This entry seeks a crystal with an ionisation energy of 4.681 eV, within 0.040 eV, among 12 films with (11-20) faces that contain tellurium. Each candidate is calculated in turn with PBEsol, using the unnamed plane-wave code. The band gap of each candidate is known from earlier calculations and is listed below.

| candidate | crystal structure | film | band gap (eV) |
|---|---|---|---|
| ZnHg4Te4Se(11-20) | R3m | 6.7 Å | 0.8 |
| Zn2Cd3Te3S2(11-20) | R3m | 4.3 Å | 2.2 |
| PbTe(11-20) | NiAs type | 13.5 Å | 0.4 |
| Cd5TeSeS3(11-20) | R3m | 4.2 Å | 2.0 |
| Mg2Zn3TeSe4(11-20) | R3m | 6.2 Å | 2.1 |
| CdHg4Te4Se(11-20) | R3m | 9.1 Å | 0.7 |
| Pb5TeSeS3(11-20) | R3m | 8.6 Å | 1.1 |
| Zn4HgTe2Se3(11-20) | R3m | 4.2 Å | 2.1 |
| ZnTe(11-20) | P6_422 | 7.1 Å | 0.6 |
| MgHgTe2(11-20) | R3m | 6.9 Å | 1.3 |
| AlAuTe2(11-20) | P3m1 | 4.4 Å | 1.8 |
| HgZnTe2(11-20) | R3m | 4.4 Å | 1.7 |

Earlier results for films with (11-20) faces that contain tellurium show that those with a larger band gap mostly have a higher ionisation energy. This guides the choice of candidate.

Cd5TeSeS3(11-20) is taken first. Its ionisation energy is 5.769 eV.

The value lies above the target, so ZnTe(11-20), whose band gap of 0.6 eV is smaller, is calculated next, giving 4.675 eV.

As the value meets the target of 4.681 eV within the tolerance, the search ends with this crystal.